### Searching crystals that contain tungsten for a target density

Target: a density of 5.88 g/cm³ ± 0.40 g/cm³, sought among 12 crystals that contain tungsten. Each candidate is a separate PET-OMAD-S calculation in UPET 0.3.1. For reference, the mean atomic mass of every candidate is given below.

```
candidate  structure  mean atomic mass (u)
WMoB4           R-3m                    54
W3Si4Ge2      I4/mmm                    90
HfW        CsCl type                   181
HfTaWN3         P3m1                    98
WMo3N2          Pmm2                    83
W3Mo          P2_1/m                   162
TaV2WCN3        P3m1                    65
WMoO6           P2_1                    47
HfWSiC           R3m                   101
W5Si9Ge         Imm2                    83
TiWO4         Pmn2_1                    49
WMo             Cmme                   140
```

For crystals that contain tungsten, earlier results link a higher mean atomic mass to a higher density in most cases, so candidates were chosen with this in mind.

1. The first candidate is HfWSiC, with a density of 11.95 g/cm³.
2. The value is above the target, so WMoO6 is chosen for its lower mean atomic mass of 47 u. Its result is 5.69 g/cm³.

As this is close enough to the target of 5.88 g/cm³, no further crystals were examined.